**Finding the pressure that gives Sb (R-3m) a chosen volume per atom**

Which pressure gives Sb (R-3m) a volume per atom of 30.79 Å³, within 0.08 Å³? Calculations with PET-MAD-S 1.6, carried out in UPET, settle this. Calculations are available only at 0, 0.5, 1 and 2 GPa.

Starting at 0 GPa, the calculation returns 31.68 Å³. Because pressure lowers the volume per atom, the search can respond to a value that is too high in a definite way. It continues with 1 GPa. That run gives 30.76 Å³. This result is within the tolerance. No further run is needed.